At what pressure does the mean nearest-neighbour distance of VCo2MoSi2 (P-4m2) come to 2.3563 Å, within a tolerance of 0.0010 Å? This is settled by calculations at the PBE level in Quantum ESPRESSO 7.5. Calculations are, however, available only at 0, 1.5, 3, 4.5 and 6 GPa, so the answer must be drawn from these settings alone.

A first calculation at 4.5 GPa produces 2.3531 Å. Because pressure usually brings the atoms closer together, a value that is too low indicates which side of the range to explore. The next run, at 1.5 GPa, yields 2.3645 Å. Drawing a straight line through the two most recent results, one expects the target at roughly 3.7 GPa. At 3 GPa, the nearest available setting, the value is 2.3587 Å. No setting meets the requirement. The target of 2.3563 Å lies between the results for 3 GPa and 4.5 GPa, which are neighbouring settings, but neither result is within the tolerance. The closer of the two is 3 GPa, with 2.3587 Å. Linear interpolation between them reaches the target at about 3.6 GPa.